Selection from point defects in crystals that contain indium for a given change in volume per atom

Which of 8 point defects in crystals that contain indium has a change in volume per atom of −1.093 %, within 0.200 %? Change in volume per atom is calculated one candidate at a time with vdW-DF3-opt2 in Quantum ESPRESSO. Distance to the site's neighbours for each candidate, from earlier calculations:

```
candidate  crystal structure                      defect  mean distance to neighbours (Å)
In2CdO4               spinel                    12.5% Ga                           2.0486
InSb             zinc blende  Na-doped, cell of 32 atoms                           2.9079
CuInS2                 I-42d  Cl-doped, cell of 32 atoms                           2.7180
Sc3InN                 Pm-3m   P-doped, cell of 40 atoms                           2.3984
InAs             zinc blende  Au-doped, cell of 32 atoms                           2.5270
In2Ge2O7                C2/m  Si-doped, cell of 33 atoms                           1.6485
InSe                     R3m  Ga-doped, cell of 28 atoms                           2.6839
AlInP2                 I-42d  Zn-doped, cell of 32 atoms                           2.3950
```

Earlier results for point defects in crystals that contain indium show that those with a larger distance to the site's neighbours mostly have a larger change in volume per atom. This guides the choice.

Beginning with Cl-doped CuInS2, the result is 2.020 %.

To bring the result down, In2CdO4 with 12.5% Ga was tried, having a smaller distance to the site's neighbours of 2.0486 Å. It gives −2.307 %.

That is too low, so the next candidate has a larger distance to the site's neighbours: Zn-doped AlInP2, with 2.3950 Å. It gives −1.548 %.

The last two results, joined by a straight line, reach the target at a distance to the site's neighbours of approximately 2.6027 Å. The next candidate is therefore Au-doped InAs (2.5270 Å), giving −1.033 %.

This crystal meets the target of −1.093 % within tolerance. Search ends.